A Debye temperature of 254 K, within 10 K, is sought among 10 crystals with the rock-salt structure. For this purpose, the candidates are calculated individually with UPET at the PET-MAD-S 1.6 level.

For each candidate, the mean nearest-neighbour distance has been obtained in earlier calculations. These values are collected in the table below.

| candidate | mean nearest-neighbour distance (Å) |
|---|---|
| NiO | 2.0561 |
| LiF | 2.0027 |
| YAs | 2.9102 |
| TiP | 2.4951 |
| GaS | 2.5990 |
| GaSb | 2.8697 |
| CdTe | 3.0445 |
| YP | 2.8444 |
| ZnTe | 2.8662 |
| LaO | 2.5747 |

In earlier results for crystals with the rock-salt structure, the mean nearest-neighbour distance and the Debye temperature mostly change in opposite directions. This relation, limited to crystals with the rock-salt structure, served as a guide in the search. A first calculation is performed for GaSb and yields a Debye temperature of 212 K. Since the value is too low, the search moves to a smaller mean nearest-neighbour distance. For ZnTe, with 2.8662 Å, 249 K is obtained. This is within the tolerance of the target, 254 K, and this crystal is therefore identified as the one sought. The search ended after two runs.